The task is to find which of 8 crystals that contain aluminium comes to a formation energy of -0.889 eV/atom, allowing 0.060 eV/atom. The candidates are calculated with PW91 in GPAW, one at a time.

The mean nearest-neighbour distance of each candidate is already known from earlier calculations and is listed in the table below.

\begin{tabular}{lr}
\hline
candidate & mean nearest-neighbour distance (Å) \\
\hline
Al2In2As3P (Amm2) & 2.49 \\
Ti4Al3Si4Ge (C2) & 2.60 \\
LiAl3 (Cu3Au type) & 2.85 \\
TiAl6W (P4/mmm) & 2.70 \\
ScAlGaN3 (P3m1) & 2.13 \\
YAlO3 (R-3c) & 1.97 \\
ScAlInN3 (P3m1) & 2.19 \\
ScAlIn2O6 (P4/mmm) & 2.05 \\
\hline
\end{tabular}

Earlier results for crystals that contain aluminium show that those with a larger mean nearest-neighbour distance mostly also have a higher formation energy. This was used to guide the choice of candidates. The first calculation is for ScAlIn2O6 and gives -1.823 eV/atom. The result lies below the target, so ScAlInN3 is tried next, as its mean nearest-neighbour distance is larger (2.19 Å). It gives -0.854 eV/atom. This is within the tolerance of the target, so this crystal is the one that was looked for.